Using SevenNet with SevenNet-l3i5, runs at several settings were made to find the biaxial strain in the (001) plane at which the density of AlIn3Cu4O8 (C2/m) is 5.98 g/cm³, within 0.01 g/cm³. Only the settings -1.5, -0.75, 0, +0.75 and +1.5 % were available for the runs.

Starting at 0 %, the calculation returns 5.93 g/cm³.

Physics gives a clear hint here: stretching a crystal usually lowers its density. With the value too low, the next setting to try was −0.75 %, and it produced 5.98 g/cm³. Since this result lies within the tolerance, the search was complete after two runs.